We look for the pressure that brings the mean nearest-neighbour distance of Sc5In2N7 (I4/mmm) to 2.2407 Å, within 0.0020 Å, using PET-OMat-S calculations in UPET. The accessible settings are limited to 0, 3, 6 and 9 GPa.

At 9 GPa the first run gives 2.2220 Å. So far the value is too low, and pressure usually brings the atoms closer together. Hence the next run uses 3 GPa. Result: 2.2418 Å. The target is met at 3 GPa (2.2418 Å) after two runs. Interpolation between the runs puts exactly 2.2407 Å at about 3.33 GPa.